We look for the pressure that brings the lattice parameter a of Cu3Pt (Cu3Au type) to 3.7068 Å, to within 0.0030 Å, calculating with revPBE in SIESTA. Calculations were possible only at 0, 2.5, 5 and 7.5 GPa.

Our first run is at 5 GPa, and it comes out at 3.7148 Å. The value so far is too high. Since pressure usually shortens the lattice parameters, the next setting should lie on the side that corrects this, so we try 7.5 GPa, which gives 3.7002 Å. The results for 5 GPa and 7.5 GPa, two neighbouring settings, bracket the target of 3.7068 Å, but each lies outside the tolerance. The nearest is the one for 7.5 GPa, which gives 3.7002 Å. A straight line between the two results crosses the target at about 6.4 GPa.